The biaxial strain in the (0001) plane is adjusted until the mean nearest-neighbour distance of Te (P3_221) lies within 0.001 Å of 2.846 Å. Each run uses r2SCAN+D3(BJ) as implemented in VASP. The calculations are available only at the following settings: -1.6, -0.8, 0, +0.8 and +1.6 %.

Starting at 0 %, the calculation returns 2.851 Å. The value exceeds the target. A second setting, −0.8 %, is tried to see how the result responds. It gives 2.858 Å.

Following a straight line through the two latest results, the target should lie near +0.57 %. The run is made at +0.8 % and yields 2.846 Å. The result meets the target of 2.846 Å within the tolerance. No further run is needed, and the search ends after three runs.